## Which of the crystals that contain potassium has the wanted effective electron mass

Goal: an effective electron mass of 0.46 mₑ, within 0.01 mₑ, among 10 crystals that contain potassium. The effective electron mass comes from LDA calculations in SIESTA, one candidate at a time. Earlier calculations already give the band gap for every candidate. These values are collected in the following table.

| candidate | structure | band gap (eV) |
|---|---|---|
| K8Si3SnO12 | Pm | 3.184 |
| K4Mg4SbAs3 | I4mm | 1.221 |
| KBaZrNbO6 | F-43m | 2.212 |
| KBiS2 | R-3m | 1.399 |
| KInTe2 | I4/mcm | 0.768 |
| KYS2 | R-3m | 1.975 |
| KLiTa2O6 | R3 | 2.822 |
| KTl2Bi3S6 | C2/m | 0.584 |
| KHF2 | I4/mcm | 7.256 |
| KYSe2 | R-3m | 1.713 |

For crystals that contain potassium, earlier results suggest that a larger band gap mostly goes with a larger effective electron mass, and the choice of candidates follows this. Starting with KBiS2, the effective electron mass is 0.22 mₑ. Below target. The next choice is K8Si3SnO12, with a larger band gap of 3.184 eV, giving 0.53 mₑ. The last two results, on a straight line, call for a band gap near 2.781 eV. KLiTa2O6 comes closest with 2.822 eV and gives 1.07 mₑ. KLiTa2O6 does not follow the rule of thumb: its result moved away from the target. So band gap is not the whole story. The search goes on. Since the value is too high, a smaller band gap is needed. KYSe2 has 1.713 eV and gives 0.47 mₑ. So this is the crystal that fits the target of 0.46 mₑ. The search ends after four runs.